## Which biaxial strain in the (0001) plane brings the band gap of CdS (wurtzite) to a set value?

We look for the biaxial strain in the (0001) plane that brings the band gap of CdS (wurtzite) to 2.514 eV, with a tolerance of 0.009 eV. Each run uses mBJ in VASP. The crystal structures were relaxed with r2SCAN before these calculations. Only the settings 0, +1.5, +3 and +4.5 % are available for runs.

Run one uses 0 % and returns 2.692 eV.

The first value is too high, and the setting behind it already lies at the edge of the range. The remaining candidates all lie on one side, and +1.5 % comes next. It yields 2.655 eV.

Still short of the target, you push on to +4.5 %. The result is 2.516 eV.

With this result the search is complete.